The minimum direct gap of SrTiO3 (cubic perovskite) depends on the biaxial strain in the plane normal to [111]. We look for the biaxial strain in the plane normal to [111] that gives 2.09 eV, within 0.01 eV. For this we run PBEsol calculations in the unnamed code. Settings in between cannot be run. The allowed settings are 0, +0.5, +1, +1.5, +2 and +2.5 %.

The first setting tried is 0 %. It yields 2.19 eV. The first run was made at an extreme setting. Its result was too high. That leaves only the settings on one side. The next choice is +1 %, which gives 2.09 eV. The run at +1 % gives 2.09 eV. That is close enough to 2.09 eV. We needed two runs in total.